We ask which of 10 crystals that contain aluminium has a maximum zone-centre phonon frequency without LO shift of 377 cm⁻¹, within 10 cm⁻¹. The maximum zone-centre phonon frequency without LO shift is calculated with PBE in Quantum ESPRESSO 7.5, one candidate at a time.

The bulk modulus of every candidate is already known from earlier calculations and is collected below.

```
candidate  structure  bulk modulus (GPa)
AlGaPN          P3m1                 101
Ga3AlN4         P3m1                 179
InAlN2         P-4m2                 154
TiAl5CoW      P4/mmm                 139
Sc2AlN3        P-3m1                 212
ScZnAlPd       F-43m                 109
AlIn2As2P      I-4m2                  59
ScAl2BiO6         R3                 154
Al3BAs4        P-43m                  77
YAlGaN3           Cm                 155
```

Among crystals that contain aluminium, a higher bulk modulus has mostly gone together with a higher maximum zone-centre phonon frequency without LO shift in earlier results, and the search makes use of this.

1. We begin with ScZnAlPd, for which the calculation gives 251 cm⁻¹.
2. Being below the target, this result leads us to TiAl5CoW, which has a higher bulk modulus of 139 GPa. The calculation returns 375 cm⁻¹.

That crystal meets the target within the tolerance, so the search concludes here, having taken two runs.